### Finding the biaxial strain in the (001) plane that gives GeSe2 (Fdd2) the wanted volume per atom

For GeSe2 (Fdd2), the volume per atom should come to 33.915 Å³, within 0.004 Å³, and the task is to find the biaxial strain in the (001) plane that does this. Calculations are made with PBE in GPAW 26.7.0. The calculations can be set up at 0, +0.75, +1.5 and +2.25 %, and at no other settings.

First run: at +1.5 %, the value is 33.903 Å³.
So far the result is too low. It is known that stretching a crystal usually gives it more volume. That points to +2.25 % as the next setting, and it gives 33.914 Å³.
That is close enough to the target of 33.915 Å³, and the search stops after two runs.